The question for Na6ICl5 (Cmmm) is this: at which biaxial strain in the (001) plane does its volume per atom come to 24.524 Å³, within 0.030 Å³? Calculations with PBEsol in VASP 6.6.1 will tell us. The calculations, however, can be carried out only at 0, +0.5, +1 and +1.5 %, so any answer has to come from among these settings.

The search opens with a run at 0 %, which gives 23.973 Å³.

To correct a value that is too low, we use the fact that stretching a crystal usually gives it more volume. It points to +0.5 % as the next setting, for which we find 24.151 Å³.

The straight line through the two most recent runs crosses the target at about +1.55 %. Taking the closest available setting, +1.5 %, we find 24.535 Å³.

That falls within the tolerance, so no further runs are needed, and the search is complete after three runs.

It is helpful to see the whole sequence at once, so the table below gives each run described above in the order in which it was carried out.

```json
[
  {"strain (%)": 0, "volume per atom (Å³)": 23.973},
  {"strain (%)": 0.5, "volume per atom (Å³)": 24.151},
  {"strain (%)": 1.5, "volume per atom (Å³)": 24.535}
]
```